## Screening crystals that contain iodine for a target band gap

Among 13 crystals that contain iodine, I am looking for one with a band gap of 1.074 eV, within 0.100 eV. I calculate the band gap one candidate at a time with r2SCAN+rVV10 in VASP.

For each candidate, the mean nearest-neighbour distance from earlier calculations is listed below.

| candidate | structure | mean nearest-neighbour distance (Å) |
|---|---|---|
| MoPI | P6_3mc | 2.559 |
| SbTeI | P3m1 | 3.059 |
| LaI3 | R-3 | 3.172 |
| RbI | rock salt | 3.659 |
| Ga2TeI2O | Pmm2 | 2.539 |
| CuI | P4/nmm | 2.644 |
| VMoP2I2 | P-6m2 | 2.541 |
| SnPI | P3m1 | 2.766 |
| AuI | P4_2/ncm | 2.627 |
| PbI2 | R-3m | 3.233 |
| TlI | CsCl type | 3.634 |
| ScAgI4 | P2/m | 2.910 |
| AlPd3Bi2I2 | I-4m2 | 2.841 |

Earlier results for crystals that contain iodine show that those with a larger mean nearest-neighbour distance mostly have a larger band gap, and I used this to guide my choice.

1. The first calculation, for TlI, gives 1.905 eV.
2. Above target, so the next candidate is PbI2, with a smaller mean nearest-neighbour distance of 3.233 Å. It gives 2.609 eV.
3. For PbI2 the value moved the wrong way, contrary to what the rule of thumb suggests. So the mean nearest-neighbour distance does not decide everything, and I carry on. Since the result is too high, I moved to AlPd3Bi2I2, whose mean nearest-neighbour distance is smaller at 2.841 Å. The result is 0.000 eV.
4. A straight line through the last two results puts the target at a mean nearest-neighbour distance of about 3.002 Å. Of the remaining candidates, SbTeI comes nearest (3.059 Å), and it gives 1.012 eV.

I therefore ended the search here, since this is the crystal I set out to find.